Here we search 11 crystals that contain hafnium for a heat capacity at 300 K of 24.4 J/(K·mol of atoms). The tolerance is 0.3 J/(K·mol of atoms). We calculate one candidate after the other with PBEsol in VASP. Each candidate comes with a known mean atomic mass, listed here:

```json
[
  {"candidate": "HfPdPb (half-Heusler)", "mean atomic mass (u)": 164.0},
  {"candidate": "Hf4CN3 (Pm-3m)", "mean atomic mass (u)": 96.0},
  {"candidate": "HfNi2Sn (Heusler)", "mean atomic mass (u)": 103.6},
  {"candidate": "HfNbB4 (Pmmm)", "mean atomic mass (u)": 52.4},
  {"candidate": "HfPtRuSi2 (I-4m2)", "mean atomic mass (u)": 106.2},
  {"candidate": "HfTaC2 (P4/mmm)", "mean atomic mass (u)": 95.9},
  {"candidate": "HfTi3C4 (Pm-3m)", "mean atomic mass (u)": 46.3},
  {"candidate": "HfOs (CsCl type)", "mean atomic mass (u)": 184.4},
  {"candidate": "HfNb3B8 (P6/mmm)", "mean atomic mass (u)": 45.3},
  {"candidate": "Hf2Cu (I4/mmm)", "mean atomic mass (u)": 140.2},
  {"candidate": "Hf2TiN3 (I4/mmm)", "mean atomic mass (u)": 74.5}
]
```

Among crystals that contain hafnium, a higher mean atomic mass mostly goes with a higher heat capacity at 300 K, according to earlier results. That helps us pick the next candidate.

We start with HfNbB4. The result is 16.3 J/(K·mol of atoms). The result is too low. We move to a higher mean atomic mass and take HfPdPb (164.0 u). It gives 24.4 J/(K·mol of atoms). That is close enough to 24.4 J/(K·mol of atoms). This crystal is the one we wanted.